Here we search 11 crystals of space group P3m1 for one with a Young's modulus of 393.6 GPa, with a tolerance of 10.0 GPa. Each step is a MACE-MPA-0 calculation in MACE 0.3.16 for a single candidate. Before we start, it helps to look at the volume per atom of each candidate, which is known from earlier calculations.

```
candidate,volume per atom (Å³)
HfNbCrN3,10.25
CdZnS2,23.14
CoPtSi,13.48
MnZnO2,13.24
Ta2Nb3CN4,11.07
SiSn3Pb2,34.97
Mg4Te2SeS,29.69
HfNbWC3,11.34
MgZn4CoO6,12.34
Ti2CrCN2,9.10
Al3InAs2N2,17.58
```

Among crystals of space group P3m1, earlier results show that the Young's modulus is mostly lower when the volume per atom is larger. This guides our choice of candidate.

Starting with Mg4Te2SeS, we get a Young's modulus of 40.0 GPa. Too low. The next candidate should have a smaller volume per atom, so we take HfNbCrN3, at 10.25 Å³, and get 289.9 GPa. The result is below the target. Following the rule of thumb, we move to a smaller volume per atom and choose Ti2CrCN2 (9.10 Å³), which gives 394.9 GPa. This crystal matches the target closely enough, and the search is complete.